This section seeks the share of Si replaced by Sn that brings the lattice parameter c of Si3GeO8 (Immm) to 6.11 Å, within 0.03 Å. The calculations are done with PBE in VASP 6.6.1. Within this work, runs are possible at 0, 33.3, 66.7 and 100 % and at no other settings.

At 66.7 %, the first run yields 6.52 Å. This is too high, and a single run does not show which way to go, so a second run is made at 0 %. It gives 6.10 Å. With this value inside the tolerance, the search is complete after two runs.